### Share of Zr replaced by Pb as a means of setting the lattice parameter c of ZrHfCN (R3m)

Using VASP at the PBEsol level, we search for the share of Zr replaced by Pb at which ZrHfCN (R3m) attains a lattice parameter c of 16.0198 Å, to within 0.0100 Å. The search is restricted to the discrete settings 0, 6.25, 12.5 and 25 %.

The search begins at 6.25 %, where the value is 15.9378 Å. As the result lies below the target and the direction of change is not yet known, a second calculation is carried out at 0 %. It gives 15.8938 Å. A linear estimate based on the last two runs places the target near 17.9 %. The closest setting available is 12.5 %, which yields 16.0247 Å. As this matches 16.0198 Å within the tolerance, the procedure is complete after three runs.

The runs are tabulated below in the order in which they were made.

\begin{tabular}{lr}
\hline
share replaced (\%) & c (Å) \\
\hline
6.25 & 15.9378 \\
0 & 15.8938 \\
12.5 & 16.0247 \\
\hline
\end{tabular}